Finding the biaxial strain in its plane that gives WS2 (single layer) a chosen mean nearest-neighbour distance

The aim is to find the biaxial strain in its plane at which the mean nearest-neighbour distance of WS2 (single layer) reaches 2.44 Å, within 0.01 Å. Calculations with PBEsol in ABINIT answer this. Runs could be carried out at 0, +1.2, +2.4 and +4.8 % and at no other setting.

The first run, at 0 %, gives 2.40 Å. The value obtained so far was too low. It is known that stretching a crystal usually moves its atoms apart. The next run therefore used +1.2 %, on the side this points to. It gave 2.41 Å. A linear estimate from the last two results points to about +4.8 %. The run at +4.8 %, the closest available setting, gives 2.44 Å. With this result, the target of 2.44 Å is met within the tolerance. The search is complete.